For AlGaO3 (R32), the pressure is adjusted until the band gap comes to 3.963 eV, within 0.020 eV. The band gap is calculated with PBE in VASP. Runs are available only at 0, 2.5, 5 and 7.5 GPa.

The search starts at 0 GPa. The result is 3.734 eV. The starting setting was the most extreme one available. Its value fell short of the target. Settings on the far side do not exist, so the search moved the other way. With 2.5 GPa, the value is 3.857 eV.

The last two runs, joined by a straight line, point to about 4.7 GPa. The next run is at 5 GPa, the nearest setting. It gives 3.975 eV. The target of 3.963 eV is reached within the tolerance. The search ends here after three runs.